## Crystals that contain titanium screened for density of states near the Fermi level

I used PBE in ABINIT to find which of 9 crystals that contain titanium reaches a density of states near the Fermi level of 1.442 states/eV per atom. The tolerance was 0.050 states/eV per atom, and each run covered one candidate. Before these calculations, the structures were relaxed with PBEsol.

The mean atomic mass is already known for each candidate. Here it is:

```
candidate  structure  mean atomic mass (u)
Ti2NbMo3        Cmmm                  79.4
Ti3VO6            Pm                  29.1
Ba2TiTaO6     P4/mmm                  59.9
TiNbSi4         F222                  42.2
TiTa         WC type                 114.4
TiMo2           Fmmm                  79.9
Ti3W            P2/m                  81.9
ZrTi3Si4          Pm                  43.4
Ti3Pd5        P4/mmm                  84.5
```

Earlier results tell us something about crystals that contain titanium. When the mean atomic mass is higher, the density of states near the Fermi level is mostly higher too. I relied on that. TiNbSi4 came first. Its density of states near the Fermi level is 0.254 states/eV per atom. This falls short. Ti3Pd5 has a higher mean atomic mass, 84.5 u, so I tried it next. It gives 0.675 states/eV per atom. The value is too low. Next came TiTa, with a higher mean atomic mass of 114.4 u. That gives 1.436 states/eV per atom. With 1.436 states/eV per atom, TiTa is within the tolerance. The search ended after three runs.